The target for Ga2HgSe4 (I-4) is a mean nearest-neighbour distance of 2.466 Å, within 0.001 Å. The setting to find is the biaxial strain in the (001) plane, and PET-MAD-S 1.6 calculations in UPET 0.3.1 are used for it. Calculations can be done at -2, -1, 0, +1 and +2 % and at no other setting.

The first run, at 0 %, gives 2.461 Å.

We are too low at the moment. Since stretching a crystal usually moves its atoms apart, +2 % is the sensible next step. It comes out at 2.466 Å.

The search ends at +2 %, where 2.466 Å is close enough to 2.466 Å.